## The biaxial strain in the (001) plane at which TiSiC2 (Cm) has the wanted in-plane stress

Which biaxial strain in the (001) plane puts the in-plane stress of TiSiC2 (Cm) at -2.5 GPa, within 0.5 GPa? Calculations with PET-OMat-S in UPET 0.3.1 settle it. Runs are only available at -1.6, -0.8, +0.8 and +1.6 %.

The first run, at +1.6 %, gives 5.0 GPa.
More stretching needs more tensile stress. With the current value too high, that points to -0.8 %, and the run there gives -2.6 GPa.
This is within the tolerance, and the search is done.
For exactly -2.5 GPa, interpolation gives about -0.768 %.